The volume per atom is to be calculated with PBEsol in VASP, one crystal at a time, until one of 12 crystals of two elements is found with a value of 18.484 Å³, within 0.600 Å³.

Known values of the mean atomic mass for the candidates are as follows.

| candidate | structure | mean atomic mass (u) |
|---|---|---|
| DyMg2 | P6_3/mmc | 70.37 |
| CoNi4 | C2/m | 58.74 |
| Nb3Rh | Pm-3n | 95.41 |
| Ge5Sn3 | Pm | 89.91 |
| GdMg | CsCl type | 90.78 |
| V7Fe6 | R-3m | 53.20 |
| CoCu3 | Pmm2 | 62.39 |
| ZrSe2 | P2_1/c | 83.06 |
| Zn3In | Cu3Au type | 77.74 |
| Ga2Au | antifluorite | 112.14 |
| TaAl5 | R32 | 52.64 |
| Ni3Pd | C2/m | 70.62 |

Earlier results for crystals of two elements show that those with a higher mean atomic mass mostly have a larger volume per atom. This guides the choice of the next candidate.

We start with Nb3Rh. Its volume per atom comes out as 16.634 Å³. The result lies below the target, which points to a higher mean atomic mass. The next candidate is Ga2Au, with 112.14 u, and it gives 18.773 Å³. With this the search is complete. This crystal meets the target of 18.484 Å³ within the tolerance.